Search over thickness of a film with (001) faces for a wanted mean nearest-neighbour distance of Ta (bcc)

What thickness of a film with (001) faces brings the mean nearest-neighbour distance of Ta (bcc) to 2.8462 Å, within 0.0007 Å? This was settled by calculations with EAM, using LAMMPS 22 Jul 2025. Calculations are restricted to the settings 5, 6.6, 8.3 and 10 Å, and no others can be run.

A first run was made at 5 Å and gave 2.8312 Å. Since the first run already used an extreme setting and its value came out too low, the search could only continue in one direction. The next run was made at 6.6 Å, which gave 2.8382 Å. The direction was right but the step too short, so the search went on to 8.3 Å, which gave 2.8429 Å. The step brought the value closer, but not close enough, so 10 Å was tried next, further in the same direction. It gave 2.8459 Å. The target of 2.8462 Å is met within the tolerance, so no further runs were needed.